Picking a crystal by Young's modulus from crystals that contain oxygen

Aim: find which of 12 crystals that contain oxygen reaches a Young's modulus of 227 GPa, give or take 10 GPa. Method MACE-MPA-0+D3(BJ), program MACE, one crystal at a time.

Earlier calculations give the following formation energy for the candidates:

| candidate | structure | formation energy (eV/atom) |
|---|---|---|
| SnCO4 | I-4 | -1.39 |
| CaZrAl2O6 | P4/mmm | -3.15 |
| ScAlO3 | R3c | -3.48 |
| TaCuO3 | R-3c | -2.15 |
| Cd3H4O5 | P-3m1 | -1.21 |
| ScTaNbAlO8 | Cm | -3.14 |
| Al2GaInCu4O8 | P2/m | -1.75 |
| SrCaLi8B4O12 | P2/m | -2.64 |
| Bi4TeSe4O | Cm | -0.51 |
| HfGeO4 | Pc | -2.80 |
| SiGeSn2O8 | Cmmm | -2.08 |
| Ba3HfSn2O9 | P-3m1 | -2.86 |

Among crystals that contain oxygen, a higher formation energy has mostly gone with a lower Young's modulus in earlier results, so I let the formation energy guide my choice.

First candidate: Al2GaInCu4O8. Its Young's modulus comes out as 149 GPa. Too low. I switch to a lower formation energy, choosing SrCaLi8B4O12 at -2.64 eV/atom: 88 GPa. SrCaLi8B4O12 does not follow the guide: its result is further off. So formation energy is not the only thing that matters, and I continue. Since the value is too low, I pick ScAlO3, whose formation energy is lower at -3.48 eV/atom. Result: 265 GPa. The linear estimate from the last two results is a formation energy of roughly -3.30 eV/atom. The closest remaining candidate is CaZrAl2O6, at -3.15 eV/atom. Result: 336 GPa. Against the rule of thumb, CaZrAl2O6 takes me further from the target. The formation energy alone does not decide it, and I go on. Since the value is too high, I pick HfGeO4, whose formation energy is higher at -2.80 eV/atom. Result: 222 GPa. It matches 227 GPa within the tolerance, so this is the crystal I wanted.